To find a crystal among 11 crystals that contain indium with a longitudinal speed of sound of 3.02 km/s (within 0.10 km/s), I calculated candidates one at a time using PET-MAD-S 1.6 in UPET. The table lists the known mean atomic mass for each candidate.

\begin{tabular}{lrr}
\hline
candidate & structure & mean atomic mass (u) \\
\hline
InAs & zinc blende & 95 \\
InN & wurtzite & 64 \\
GaIn3Te4 & Cmmm & 116 \\
V2In & I4/mmm & 72 \\
Al3Ga4InSb8 & R3m & 91 \\
Ga2InSbAsP & Pmn2\_1 & 80 \\
Sc3In2N5 & C2/m & 43 \\
ScAl3In4N8 & Cm & 44 \\
GaInO3 & P6\_3/mmc & 47 \\
TiInRu2 & P4/mmm & 91 \\
GaInSe3 & P6\_3/mmc & 84 \\
\hline
\end{tabular}

Earlier results for crystals that contain indium show that those with a higher mean atomic mass mostly have a lower longitudinal speed of sound, which helps guide the choice.

1. Starting with GaInSe3, the result is 3.92 km/s.
2. Since the result is above the target, I picked InAs, with a higher mean atomic mass of 95 u, and got 3.95 km/s.
3. Against expectation, InAs lands further from the target, which shows that mean atomic mass isn't the only factor. With the last result too high, GaIn3Te4 follows (mean atomic mass 116 u, which is higher), and it gives 3.07 km/s.

Close enough: this is the crystal that was wanted.